At which biaxial strain in the (0001) plane does the mean nearest-neighbour distance of GeSn2Te2Se (P-3m1) reach 2.9672 Å, within 0.0010 Å? This is answered by calculations with PBEsol in Quantum ESPRESSO 7.5. Calculations are available only at the following settings: -1.6, -0.8, 0, +0.8 and +1.6 %.

Run 1 is made at 0 %. It gives 2.9745 Å. The present result is too high, and stretching a crystal usually moves its atoms apart. This points to −0.8 % as the next setting. There the value comes out at 2.9668 Å. The deviation from the target is now within the tolerance. The search therefore ends after two runs. Interpolation between the calculated points suggests that 2.9672 Å is met exactly at about −0.758 %.